The aim is to find which of 16 crystals of space group R3m has a maximum zone-centre phonon frequency without LO shift of 696.65 cm⁻¹ within 20.00 cm⁻¹. Calculations with PET-MAD-S 1.6 in UPET 0.3.1 treat the candidates one after the other. For every candidate, the mean atomic mass is already known and appears in the table below.

| candidate | mean atomic mass (u) |
|---|---|
| In5As4P | 90.48 |
| Si6SnPb | 61.80 |
| InCuSeS | 72.35 |
| ZnCdO2 | 52.45 |
| Al2GaIn2N5 | 42.34 |
| SiGe2Pb | 95.14 |
| Al4InAs3P2 | 50.95 |
| NbRe3Te4S4 | 107.51 |
| ScZnAlO4 | 28.76 |
| AlGa2In2As5 | 77.07 |
| AgInTe2 | 119.47 |
| ZnCdSe2 | 83.93 |
| Al2Ga3SbAs4 | 68.46 |
| Al2TeC | 48.39 |
| GaInAs2 | 83.60 |
| HgPtAs2 | 136.38 |

The choice of candidates follows a trend seen in earlier results for crystals of space group R3m. In these, a higher mean atomic mass usually comes with a lower maximum zone-centre phonon frequency without LO shift.

For AgInTe2, the first candidate, the calculation gives 185.14 cm⁻¹. This is too low, so we turn to a crystal with a lower mean atomic mass: Al2GaIn2N5, with a mean atomic mass of 42.34 u, gives 799.58 cm⁻¹. A straight line through the last two results puts the target at a mean atomic mass of about 55.26 u. Of the remaining candidates, ZnCdO2 comes closest (52.45 u) and gives 550.73 cm⁻¹. A linear estimate from the last two results places the target near a mean atomic mass of 46.52 u. The nearest remaining candidate, Al2TeC with 48.39 u, yields 708.82 cm⁻¹. The crystal thus meets the target of 696.65 cm⁻¹, and no further candidate is needed.